The aim here is to find, among 14 crystals of space group Cm that contain sulfur, one with a band gap of 1.443 eV to within 0.100 eV. Each candidate gets its own r2SCAN calculation in GPAW 26.7.0, one after the other.

Earlier calculations already give the mean nearest-neighbour distance of each candidate, listed below.

```
candidate	mean nearest-neighbour distance (Å)
Cd6Te4SeS	2.692
Ge3Sn2Se4S	2.589
Cd3HgSe2S2	2.584
Zr2Si2SO7	1.751
Hf2Si2SO7	1.749
Zn4TeS3	2.370
BiSbTe2S	2.817
TiSn3Se4S4	2.549
Hg4TeSeS2	2.626
Na2CdSnSe3S	2.560
ZnPb3Se2S2	2.563
Zn5SeS4	2.337
Ge2Bi2Te4S	2.725
Hf2Sn2TeS7	2.565
```

Earlier results for crystals of space group Cm that contain sulfur show that those with a larger mean nearest-neighbour distance mostly have a smaller band gap. We use this to guide the choice. The search opens with Cd3HgSe2S2. Its band gap is 0.795 eV. To bring the value up to the target, we chose a crystal with a smaller mean nearest-neighbour distance, namely Zn5SeS4 at 2.337 Å. The result is 2.470 eV. Drawing a straight line through the two latest results, the target should sit at a mean nearest-neighbour distance of roughly 2.488 Å. Among those left, TiSn3Se4S4 is nearest at 2.549 Å. Its result is 0.380 eV. Going by a linear estimate from the last two results, the target lies at a mean nearest-neighbour distance of about 2.441 Å. The best match left is Zn4TeS3 at 2.370 Å, giving 1.425 eV. This is the one we were looking for, found after four runs.